### Determination of the biaxial strain in the (0001) plane that yields a target density in Al2SeS (P-6m2)

For Al2SeS (P-6m2), the biaxial strain in the (0001) plane is sought that yields a density of 3.065 g/cm³, with a tolerance of 0.009 g/cm³. Answers are obtained from PBEsol+D3(BJ) calculations carried out with GPAW 26.7.0. The set of settings at which runs were possible comprises 0, +1.5, +3 and +4.5 % and no others.

At 0 %, the first result is 3.127 g/cm³. The current value is too high. As stretching a crystal usually lowers its density, the appropriate next setting is +3 %, for which the calculation returned 3.000 g/cm³. A linear estimate based on the last two runs places the target near +1.5 %. The closest available setting is +1.5 %, which yields 3.061 g/cm³. With this result inside the tolerance, the search is complete after three runs in total.